Finding the biaxial strain in the (0001) plane that gives GeO2 (P3_221) the wanted density

To find the biaxial strain in the (0001) plane that gives GeO2 (P3_221) a density of 3.927 g/cm³ (within 0.009 g/cm³), I ran SevenNet with SevenNet-0 at several settings. Keep in mind that the settings are limited to 0, +1, +2 and +3 %.

The starting point was 0 %, which gave 4.045 g/cm³. The value so far is too high. We know that stretching a crystal usually lowers its density. So I tried +1 % next. It gives 3.984 g/cm³. Drawing a straight line through the last two points gives about +1.9 %. The closest I could run was +2 %, which gave 3.926 g/cm³. This lies within the tolerance of the target. The search took three runs.